We look for the biaxial strain in the (110) plane that brings the density of Ba6SiGeO10 (I-42m) to 5.95 g/cm³ (tolerance 0.01 g/cm³), calculating with r2SCAN in VASP. Runs are restricted to -1, -0.5, 0, +0.5 and +1 %, and no other settings can be requested.

A first run at 0 % yields 5.89 g/cm³. So far the result is too low. It is known that stretching a crystal usually lowers its density, so -0.5 % is the next setting to try. It gives 5.92 g/cm³.

A straight line through the two latest runs hits the target near -1.00 %, so the next run is at -1 %. It gives 5.95 g/cm³. The run at -1 % gives 5.95 g/cm³, which meets the target of 5.95 g/cm³. In total this needed three runs.

For reference, the runs described above are listed here in order of execution.

```
strain (%),density (g/cm³)
0,5.89
-0.5,5.92
-1,5.95
```